Films that contain sodium: locating a crystal with a chosen surface energy

We search 10 films that contain sodium for a surface energy of 0.60 J/m². The tolerance is 0.03 J/m². Candidates are calculated one after the other with PBE in the unnamed plane-wave code. Known values of mean nearest-neighbour distance from earlier calculations:

\begin{tabular}{lrrr}
\hline
candidate & crystal structure & film & mean nearest-neighbour distance (Å) \\
\hline
NaHg2(11-20) & P6/mmm & 10.3 Å & 3.14 \\
NaNdS2(11-20) & R-3m & 4.1 Å & 2.66 \\
Na2CoRuO4(010) & C2/m & 6.1 Å & 2.03 \\
NaBiS2(11-20) & R-3m & 4.1 Å & 2.59 \\
Na2CdSi(110) & F-43m & 4.9 Å & 2.80 \\
Na2LiRh3O6(010) & C2/m & 14.1 Å & 2.10 \\
K2NaAlAs2(010) & Ibam & 15.1 Å & 2.88 \\
NaLuSeS(110) & I4\_1md & 11.9 Å & 2.67 \\
NaLaO2(110) & I4\_1/amd & 6.8 Å & 2.25 \\
NaTl(001) & Fd-3m & 13.4 Å & 3.34 \\
\hline
\end{tabular}

Among films that contain sodium, those with a larger mean nearest-neighbour distance mostly have a lower surface energy, according to earlier results. The search uses this trend.

The search begins with K2NaAlAs2(010), which gives 0.16 J/m². Since the value is too low, we try NaNdS2(11-20). Its mean nearest-neighbour distance of 2.66 Å is smaller. The result is 0.60 J/m². It meets the target within the tolerance. The search ends after two runs.